# Finding the share of Si replaced by Ge at which Si2Sn (Cm) reaches a given lattice parameter c

I looked for the share of Si replaced by Ge at which the lattice parameter c of Si2Sn (Cm) comes to 8.42 Å, within 0.01 Å, using GFN1-xTB in tblite. Runs are possible only at 0, 12.5, 62.5, 75 and 100 %.

Starting at 100 % gives 8.46 Å. With the first run at the limit of the range giving a value that was too high, every remaining setting lies on one side of it. Next in line was 62.5 %, which gave 8.39 Å. A linear estimate through the last two runs gives about 79 %. 75 % is the nearest setting there, with 8.42 Å. That is close enough to 8.42 Å, so no further runs are needed.

For reference, the full list of runs, oldest first:

```json
[
  {"share replaced (%)": 100, "c (Å)": 8.46},
  {"share replaced (%)": 62.5, "c (Å)": 8.39},
  {"share replaced (%)": 75, "c (Å)": 8.42}
]
```